In this section, 11 crystals that contain ruthenium were searched for one with a density of 7.115 g/cm³ to within 0.200 g/cm³. The runs were made one after another with PBEsol in the unnamed code.

The table below lists the mean atomic mass of the candidates, which was known before the search began.

<table>
<tr><th>candidate</th><th>structure</th><th>mean atomic mass (u)</th></tr>
<tr><td>Ni8PtRu3</td><td>C2/m</td><td>80.7</td></tr>
<tr><td>NiAg2PtRu4</td><td>P4/mmm</td><td>109.2</td></tr>
<tr><td>LaRu2Ge2</td><td>I4/mmm</td><td>97.3</td></tr>
<tr><td>LaRu2</td><td>P6/mmm</td><td>113.7</td></tr>
<tr><td>AlCoCuRu</td><td>I-4m2</td><td>62.6</td></tr>
<tr><td>Co4PtRuSi6</td><td>I-42m</td><td>58.4</td></tr>
<tr><td>CoNiRuGe6</td><td>C2/c</td><td>72.7</td></tr>
<tr><td>V3RuCN3</td><td>P3m1</td><td>38.5</td></tr>
<tr><td>CuRu5</td><td>P-6m2</td><td>94.8</td></tr>
<tr><td>Ni3RuSiGe3</td><td>Pm</td><td>65.4</td></tr>
<tr><td>Al2NiRu</td><td>P4/mmm</td><td>53.4</td></tr>
</table>

The selection was guided by earlier results for crystals that contain ruthenium, in which the density was mostly higher where the mean atomic mass was higher.

The search began with AlCoCuRu, which gave 8.522 g/cm³. Since the result was too high, the search moved to V3RuCN3, a crystal with a lower mean atomic mass of 38.5 u. Its value was 7.239 g/cm³. This result met the target of 7.115 g/cm³ within the tolerance, so the crystal sought had been identified after two runs.